Calculations at the evGW0@r2SCAN level in VASP are used here to find at which biaxial strain in the (0001) plane the minimum direct gap of CdCN2 (R-3m) equals 4.059 eV, within 0.006 eV. As input, the calculations used structures previously relaxed with r2SCAN. We can run the calculations at -1, -0.5, 0, +0.5 and +1 %, and at no other settings.

At 0 %, the first result is 4.090 eV. Next comes +0.5 %, because the value is too high and one run alone does not tell which way to go. This gives 4.060 eV. Being within the tolerance, this result concludes the search.